Using r2SCAN in VASP, we calculate the density of 8 crystals that contain selenium in sequence until one reaches 5.25 g/cm³ within 0.10 g/cm³.

For all candidates, the mean atomic mass is available beforehand:

| candidate | structure | mean atomic mass (u) |
|---|---|---|
| MgZn3Se2S2 | R3m | 55.3 |
| TlSe | P6_3/mmc | 141.7 |
| CdPb3Se2S2 | I4/mmm | 119.5 |
| Ag2Sb2TeSe3 | I4/mmm | 103.0 |
| Mg2GaAgSe4 | Pmn2_1 | 67.8 |
| Sc2AlGaSe6 | Cm | 66.0 |
| Cd2SeS | P-4m2 | 84.0 |
| ZnSe | rock salt | 72.2 |

Guided by earlier results for crystals that contain selenium, in which the density is mostly higher where the mean atomic mass is higher, the search proceeds accordingly.

The search begins with MgZn3Se2S2. Its calculated density is 4.20 g/cm³. Too low: the next candidate needs a higher mean atomic mass. Cd2SeS, at 84.0 u, yields 5.13 g/cm³. The result falls short of the target. We turn to Ag2Sb2TeSe3, whose mean atomic mass is higher at 103.0 u, and obtain 6.95 g/cm³. Within the candidate set, the search yields no hit. The expected mean atomic mass of the wanted crystal, inferred from the results and the guiding rule, lies between 84.0 u and 103.0 u. No untried candidate falls in this range. The closest computed value is 5.13 g/cm³, for Cd2SeS.